For PBr3 (P6_3), the question was which biaxial strain in the (0001) plane would bring the volume per atom to 33.55 Å³, within 0.03 Å³. Runs with r2SCAN+D3(BJ) in GPAW were made to settle it. Runs could be carried out only at -1, -0.5, 0, +0.5 and +1 %, so the search was restricted to these settings.

A first run was made at 0 %. It gave 33.42 Å³.

Given a value that was too low, and given that stretching a crystal usually gives it more volume, the search moved to +1 %. The calculation returned 33.69 Å³.

The linear estimate from the last two runs was about +0.48 %. The closest setting available was +0.5 %, and it gave 33.57 Å³.

The value was within the tolerance of the target, which ended the search.